**Finding the biaxial strain in the (001) plane that gives V3MoO8 (C2/m) a set volume per atom**

We want the biaxial strain in the (001) plane at which the volume per atom of V3MoO8 (C2/m) reaches 10.138 Å³, within 0.010 Å³. r2SCAN calculations in the unnamed code answer this. Only a fixed set of settings is available: -1.5, -0.75, 0, +0.75 and +1.5 %.

Run one uses 0 % and yields 10.198 Å³.

Physics points the way here: stretching a crystal usually gives it more volume. With the value too high, we pick -1.5 %. The result is 10.069 Å³.

The last two runs give a linear estimate of about -0.70 %. We choose -0.75 %, the closest setting, and find 10.137 Å³.

This meets the target of 10.138 Å³. The search ends.